The aim is to find the pressure at which the band gap of Zn4Te2SeS (Amm2) reaches 0.930 eV, within 0.006 eV. This is determined by calculations with PBEsol in Quantum ESPRESSO. Runs can be carried out at 0, 2, 4 and 6 GPa and at no other settings.

Starting at 2 GPa gave 0.889 eV.

The value falls short of the target, and with a single point the direction of change is unknown. A second calculation at 4 GPa gave 0.927 eV. At 4 GPa, the result of 0.927 eV satisfies the target of 0.930 eV. In total, two runs were needed.